## Finding the strain along [11-20] under uniaxial stress that gives TaWSe3S (P3m1) a chosen density

The strain along [11-20] under uniaxial stress is varied for TaWSe3S (P3m1). The aim is a density of 8.97 g/cm³, with a tolerance of 0.01 g/cm³. VASP 6.6.1 computes each run with PBE+D3(BJ). We can run the calculation at -4.5, -3, -1.5 and 0 %, and at no other setting.

The search begins at 0 %. This gives 8.80 g/cm³.

The value so far is too low. We know that stretching a crystal usually lowers its density. The next setting is therefore -1.5 %. It gives 8.88 g/cm³.

The linear estimate from the last two runs is about -3.2 %. We run the nearest setting, -3 %. The result is 8.97 g/cm³.

That lies within the tolerance. The search took three runs.